Here we search for a minimum direct gap of 2.1 eV, within 0.1 eV, among 8 crystals of space group Fd-3m. Candidates are calculated one at a time with HSE06@PBE in GPAW. The structures used here come from an earlier relaxation with LDA. The table below lists the mean atomic mass of each candidate, which is already known.

| candidate | mean atomic mass (u) |
|---|---|
| Zr3N4 | 47 |
| NaLi3S2 | 18 |
| NaAg3S2 | 68 |
| Si3N4 | 20 |
| Hf3N4 | 84 |
| NaAu3S2 | 113 |
| K3NaS2 | 34 |
| Ge3N4 | 39 |

Earlier results for crystals of space group Fd-3m show that those with a higher mean atomic mass mostly have a smaller minimum direct gap. We use this to guide the choice. For Ge3N4, our first candidate, the calculation gives 3.5 eV. The result is above the target. We therefore pick a crystal with a higher mean atomic mass, NaAg3S2 (68 u), and get 2.1 eV. That meets the target of 2.1 eV within the tolerance, so this is the crystal we wanted.